The task is to identify which of 8 crystals of space group I-4m2 that contain nitrogen has a band gap of 3.21 eV within 0.10 eV. Candidates are calculated one after another with LDA, using GPAW. Earlier calculations provide the volume per atom of every candidate, as summarised in the table below.

| candidate | volume per atom (Å³) |
|---|---|
| Al2InP2N | 17.24 |
| AlGa2N3 | 11.10 |
| AlGa2P2N | 16.81 |
| Al2GaN3 | 10.69 |
| Al2InAs2N | 18.49 |
| Cu2IN | 18.77 |
| Ga2InN3 | 12.58 |
| Ga3As2N | 18.09 |

In earlier results for crystals of space group I-4m2 that contain nitrogen, the volume per atom and the band gap mostly change in opposite directions. This relation, limited to crystals of space group I-4m2 that contain nitrogen, served as a guide in the search. For Ga2InN3, the first candidate, the band gap is calculated to be 0.81 eV. Since the value is too low, the search moves to a smaller volume per atom. For Al2GaN3, with 10.69 Å³, 3.23 eV is obtained. This is within the tolerance of the target, 3.21 eV, and this crystal is therefore identified as the one sought. The search ended after two runs.